### Screening single layers for a target maximum atomic spin moment

Among 11 single layers, one with a maximum atomic spin moment of 0.842 μB to within 0.100 μB is sought. Candidates are calculated one after another, using LDA in VASP. The table below lists the mean nearest-neighbour distance of each candidate, taken from earlier calculations.

```
candidate  mean nearest-neighbour distance (Å)
HfVSeS3                                   2.39
MnSnP2S6                                  2.17
MnPSe3                                    2.31
Zr2VSe6                                   2.54
NiC2S2N2                                  1.40
NbVSe4                                    2.48
NiCl2                                     2.32
CrCl3                                     2.30
TiBr3                                     2.53
MnC2S2N2                                  1.41
Ce2TeI2                                   3.09
```

Earlier results show that for single layers the maximum atomic spin moment is mostly smaller when the mean nearest-neighbour distance is larger. The choice of candidates follows this trend.

The search begins with MnC2S2N2, which gives 1.001 μB. Since the value exceeds the target, the search moves to a larger mean nearest-neighbour distance and takes MnSnP2S6 (2.17 Å). Its result is 4.044 μB. Contrary to expectation from the mean nearest-neighbour distance, the result for MnSnP2S6 is further from the target. The search proceeds with the remaining candidates. As the result lies above the target, Zr2VSe6 is chosen next for its larger mean nearest-neighbour distance of 2.54 Å. It yields 0.995 μB. As the result lies above the target, Ce2TeI2 is chosen next for its larger mean nearest-neighbour distance of 3.09 Å. It yields 0.886 μB. This lies within the tolerance, which identifies this crystal as the one sought.